This section seeks, among 11 crystals of space group I-4m2, a crystal whose Debye temperature equals 322 K to within 10 K, with each candidate calculated in turn using PET-MAD-S 1.6 as implemented in UPET 0.3.1.

Previous calculations supply the mean nearest-neighbour distance of all candidates considered here, which are listed in the following table.

```
candidate    mean nearest-neighbour distance (Å)
Al8Sb4As3P                                2.5145
ZrHfTi2N4                                 2.1722
V3W2C5                                    1.9742
ZrHf2TiN4                                 2.2262
LiLaGa3                                   2.6820
CaMgNF                                    2.2475
Ga5Sb4As                                  2.6068
MgCd4Te3Se2                               2.7300
Si4Ge5Sn                                  2.4344
Al3As2P                                   2.4224
LaGa3Ag                                   2.6945
```

Earlier results for crystals of space group I-4m2 show that those with a larger mean nearest-neighbour distance mostly have a lower Debye temperature, and this trend guides the choice of candidates.

The search opens with Si4Ge5Sn, for which the Debye temperature comes to 361 K. With the value too high, the next choice is Al8Sb4As3P, which has a larger mean nearest-neighbour distance of 2.5145 Å and gives 331 K. This is accordingly the crystal that the search set out to find.